Among 13 crystals of space group C2/m, we search for one with a formation energy of -1.5416 eV/atom within 0.0900 eV/atom, calculating each candidate separately with r2SCAN in VASP.

The table gives the known mean atomic mass of the candidates.

| candidate | mean atomic mass (u) |
|---|---|
| YAlIn2N4 | 50.2 |
| YSc8Ga2InN12 | 36.3 |
| Mg4NiO5 | 23.6 |
| ZrAlW2C4 | 66.7 |
| Sc2InN3 | 41.1 |
| V2Mn2O7 | 29.4 |
| Mg2Bi2O7 | 52.6 |
| Li2GaInO4 | 32.8 |
| Ni2Cu5 | 62.2 |
| CaZrPd4P4 | 68.1 |
| HfTi5N6 | 41.8 |
| Na2LiRh3O6 | 38.1 |
| AgPS3 | 47.0 |

Since earlier results for crystals of space group C2/m show that a higher mean atomic mass mostly comes with a higher formation energy, the mean atomic mass serves as a guide. The first candidate is Sc2InN3, whose formation energy comes out as -1.4273 eV/atom. Too high, then. Next is Na2LiRh3O6, whose mean atomic mass of 38.1 u is lower, and it yields -1.4075 eV/atom. For Na2LiRh3O6, the outcome runs against the tendency, so mean atomic mass does not account for everything. The search goes on. To bring the result down, the search picks a crystal with a lower mean atomic mass: Li2GaInO4 (32.8 u). It gives -2.0731 eV/atom. Next, a linear estimate gives a mean atomic mass of about 37.0 u, and YSc8Ga2InN12, with 36.3 u, is the closest candidate left. It gives -1.6050 eV/atom. Since this crystal meets the target, the search is complete after four runs.